Target: an in-plane stress of 3.372 GPa for Mg2CdO3 (C2/m), within 0.400 GPa. Parameter: biaxial strain in the (100) plane. Method: PBEsol in VASP 6.6.1. Calculations are available only at the following settings: -1.5, -0.75, +0.75 and +1.5 %.

A first calculation at +0.75 % yields 1.895 GPa.

More stretching needs more tensile stress, and the value so far is too low. The next run accordingly uses +1.5 % and yields 3.598 GPa. This is within the tolerance, and the search ends.